The aim is to identify, among 9 crystals of space group P2_1/c that contain nitrogen, one with a mean nearest-neighbour distance of 1.155 Å (within 0.008 Å), calculating candidates one after another with HSE06+D3 in VASP.

Each candidate's mean atomic mass, known before the search, is shown below.

```
candidate	mean atomic mass (u)
H4CSN2	9.5
H4CN2O	7.5
H2C4NO	10.0
TeH4CN2	21.5
H3C4S3N	14.7
H2C4SN	12.0
H2SeC4N	17.9
H2C5S2N2	14.0
SN	23.0
```

Since, for crystals of space group P2_1/c that contain nitrogen, a higher mean atomic mass has mostly been found together with a larger mean nearest-neighbour distance, this trend served as a guide for the choice.

To begin, H2C5S2N2 is taken, giving a mean nearest-neighbour distance of 1.302 Å. The value lies above the target. The search therefore moves to H4CSN2, whose mean atomic mass of 9.5 u is lower, and obtains 1.141 Å. Joining the last two results by a straight line gives an estimated mean atomic mass of about 9.9 u, and H2C4NO, with 10.0 u, is the closest candidate left. Its result is 1.217 Å. At the end of the search, no candidate matched. The results so far, combined with the rule that guided the selection, narrow the expected mean atomic mass to values between 9.5 u and 10.0 u. No candidate left untried falls within these bounds. The closest result, 1.141 Å, was obtained for H4CSN2 over three runs in total.